The aim is to find the biaxial strain in the (001) plane at which the band gap of SiC (zinc blende) reaches 3.1 eV, to within 0.1 eV. The band gap is calculated with B3LYP in PySCF. The geometries were taken from an earlier relaxation with PBE. Calculations are available only at the following settings: 0, +1, +2 and +3 %.

The first run, at +3 %, gives 2.6 eV.

With the first value too low at an end of the available range, all remaining settings lie on one side of it. Next comes +2 %, at which the result is 2.7 eV.

This is closer, but not yet close enough, so 0 % is tried next, further in the same direction. It gives 3.1 eV.

The result agrees with the target of 3.1 eV within the tolerance, so the search stops here.